I want to find which of 15 crystals that contain arsenic has a minimum direct gap of 1.41 eV, within 0.07 eV. I calculate the minimum direct gap one candidate at a time with PBEsol in VASP 6.6.1. I list the volume per atom of each candidate here, as known from earlier calculations.

\begin{tabular}{lrr}
\hline
candidate & structure & volume per atom (Å³) \\
\hline
LuScAs2O8 & I-4m2 & 12.155 \\
Cs3As2Cl9 & P-3m1 & 29.621 \\
LaAs3O8 & Cm & 12.573 \\
La2BeAs2Te & P-6m2 & 32.817 \\
SrLiAs & P-6m2 & 23.528 \\
Al2In4As3P3 & Cm & 24.903 \\
MgVAsO6 & Cm & 12.441 \\
BAs & wurtzite & 13.613 \\
VZnAsO6 & Cm & 12.156 \\
B6Sb5As & Cm & 17.160 \\
Al4As3P & Pc & 22.276 \\
Al2In2As3P & Cm & 24.678 \\
Ga3AsP2 & P-4m2 & 20.908 \\
Li3As & P6/mmm & 21.270 \\
Al2In3As5 & I-4m2 & 25.972 \\
\hline
\end{tabular}

The choice is guided by earlier results for crystals that contain arsenic, where a larger volume per atom has mostly come with a smaller minimum direct gap.

The first candidate is LuScAs2O8, and its minimum direct gap comes out as 3.61 eV. That is too high, so I take a crystal with a larger volume per atom: Cs3As2Cl9, with 29.621 Å³. It gives 2.41 eV. To bring the value down I go to a larger volume per atom: La2BeAs2Te at 32.817 Å³ gives 1.42 eV. That matches the target of 1.41 eV, so the search ends here after three runs.